Which of 13 films that contain selenium has a band gap within 0.08 eV of 2.51 eV? Candidates are calculated one by one with PBEsol in VASP. The mean nearest-neighbour distance of each candidate is known from earlier calculations and is listed below.

| candidate | crystal structure | film | mean nearest-neighbour distance (Å) |
|---|---|---|---|
| Sn2Pb3Te3Se2(010) | Imm2 | 6.3 Å | 2.878 |
| ZnHgSeS(11-20) | R3m | 4.0 Å | 2.346 |
| SnSe(110) | rock salt | 6.4 Å | 2.890 |
| GaAgTeSe(11-20) | P3m1 | 7.7 Å | 2.491 |
| MgZn2SeS2(11-20) | P3m1 | 5.9 Å | 2.313 |
| Mg2SeS(100) | Pmmn | 3.8 Å | 2.407 |
| CdPbSeS(11-20) | R3m | 8.0 Å | 2.614 |
| OsSe2(001) | Pa-3 | 5.9 Å | 2.402 |
| Hg4TeSeS2(010) | Cm | 10.8 Å | 2.556 |
| PtTeSe(11-20) | P3m1 | 7.9 Å | 2.510 |
| ZnCdSeS(11-20) | R3m | 6.1 Å | 2.357 |
| Hg5TeSe4(100) | I-4m2 | 4.4 Å | 2.602 |
| InAgSe2(11-20) | R-3m | 9.9 Å | 2.693 |

The candidates are films that contain selenium. For such films that contain selenium, earlier results link a larger mean nearest-neighbour distance with a smaller band gap in most cases. The choice relies on this link.

CdPbSeS(11-20) is calculated first and gives 1.54 eV. The result is too low, so the next candidate has a smaller mean nearest-neighbour distance: OsSe2(001), at 2.402 Å. It gives 0.23 eV. The rule of thumb fails for OsSe2(001), whose result lies further from the target. The mean nearest-neighbour distance is thus not decisive on its own, and further candidates are calculated. Since the value is below the target, a crystal with a smaller mean nearest-neighbour distance is chosen next. This is MgZn2SeS2(11-20) (2.313 Å), which gives 2.50 eV. This crystal is the one that was looked for, and the search ends here.